## Selecting among crystals of space group P-6m2 by basal-plane thermal expansion coefficient at 300 K

Calculations with PBEsol in VASP determine the basal-plane thermal expansion coefficient at 300 K of 13 crystals of space group P-6m2, one at a time, until one comes to 4.2 ×10⁻⁶/K, within 0.5 ×10⁻⁶/K.

The following values of shear modulus come from earlier calculations on the candidates.

```
candidate  shear modulus (GPa)
NiRu2Mo                  119.9
Al2CuPt                   51.8
Al3Rh                     33.3
NiRu3                    161.3
NbVN2                    236.6
VWN2                     242.1
NiRh3                    105.5
Au2SnBi                   21.0
SiC                      157.8
NiIr3                    135.3
Ta2MoN3                  206.1
Al2NiCu                   69.0
Ta2NbN3                  248.4
```

Earlier data on crystals of space group P-6m2 show that the basal-plane thermal expansion coefficient at 300 K is mostly smaller where the shear modulus is higher. This holds for crystals of space group P-6m2 and directs the search.

For NbVN2, the first candidate, the basal-plane thermal expansion coefficient at 300 K comes out as 5.0 ×10⁻⁶/K. The result exceeds the target. Ta2NbN3, whose shear modulus is higher at 248.4 GPa, follows and gives 4.2 ×10⁻⁶/K. The crystal matches the target of 4.2 ×10⁻⁶/K. The search ends after two runs.